Crystals that contain antimony screened for a target minimum direct gap

Using GPAW 26.7.0 with PBE, the minimum direct gap was computed candidate by candidate to find which of 15 crystals that contain antimony comes to 1.619 eV within 0.070 eV. Earlier calculations provide the volume per atom of each candidate, as given in the table below.

| candidate | volume per atom (Å³) |
|---|---|
| AlGaSbP (Pmm2) | 25.258 |
| K3Sb (Fm-3m) | 38.873 |
| Al3GaSb2As2 (Fmm2) | 26.750 |
| Al2InSbAs2 (I-4m2) | 27.557 |
| Ca2Cd2SbAsI2 (Fmm2) | 42.240 |
| Ag3Bi2SbS6 (P-3m1) | 22.184 |
| PbSbBrO2 (I4mm) | 20.468 |
| CdSbS2Br (C2/m) | 25.815 |
| SbF3 (ReO3 type) | 21.648 |
| LiSbSe2 (Cm) | 24.420 |
| BaCaYSbO6 (F-43m) | 14.776 |
| Al2In2SbAs2P (Pm) | 27.061 |
| Ta3SbO10 (Pmm2) | 12.777 |
| Tl2BiSbTe4 (C2/m) | 35.219 |
| NaSbTeSe (R3m) | 29.253 |

For crystals that contain antimony, earlier results indicate that the minimum direct gap is mostly smaller where the volume per atom is larger. This relation was used to choose candidates. To begin, Ca2Cd2SbAsI2 is taken, giving a minimum direct gap of 1.459 eV. Since the value is below the target, the next choice is K3Sb, whose volume per atom is smaller at 38.873 Å³. The result is 0.702 eV. With K3Sb, the result departs from the target instead of approaching it, so the volume per atom cannot be the only factor. Since the value falls short, a candidate with a smaller volume per atom comes next. That is Al2InSbAs2 (27.557 Å³), which gives 0.544 eV. Contrary to the rule of thumb, the value for Al2InSbAs2 lies further from the target, which indicates that the volume per atom alone does not decide the outcome. Since the value falls short, a candidate with a smaller volume per atom comes next. That is PbSbBrO2 (20.468 Å³), which gives 2.118 eV. A linear estimate from the last two results places the target near a volume per atom of 22.715 Å³, so Ag3Bi2SbS6, at 22.184 Å³ the closest among those left, is calculated next. It yields 0.754 eV. Since the value is below the target, the next choice is SbF3, whose volume per atom is smaller at 21.648 Å³. The result is 1.624 eV. This crystal is therefore the one sought, and the search ends here.